The aim is to find the biaxial strain in the (0001) plane that brings the minimum direct gap of ZnS (R3m) to 2.139 eV within 0.003 eV, using PBEsol calculations performed in the unnamed plane-wave code. The available runs are restricted to the settings -0.8, 0, +0.8 and +1.6 %.

The initial run is made at -0.8 % and gives 2.148 eV. Because the initial run was made at the extreme setting and its value was too high, the search could continue in one direction only. At 0 % the value is 2.140 eV. This meets the target within the tolerance, and the search is concluded.